# Finding the biaxial strain in the (0001) plane that gives ZrWC2 (P-6m2) a chosen density

At which biaxial strain in the (0001) plane does the density of ZrWC2 (P-6m2) reach 10.53 g/cm³, within 0.03 g/cm³? Calculations with PBEsol in ABINIT answer this. Calculations are available only at the following settings: -1.2, 0, +1.2 and +2.4 %.

The search begins at 0 %, where the result is 10.75 g/cm³. The value so far is too high. Since stretching a crystal usually lowers its density, the next setting should lie on the side this indicates, so we try +2.4 %. It gives 10.34 g/cm³. A straight line through the last two runs reaches the target at about +1.3 %. The nearest available setting is +1.2 %, which gives 10.54 g/cm³. This lies close enough to the target, and we stop here.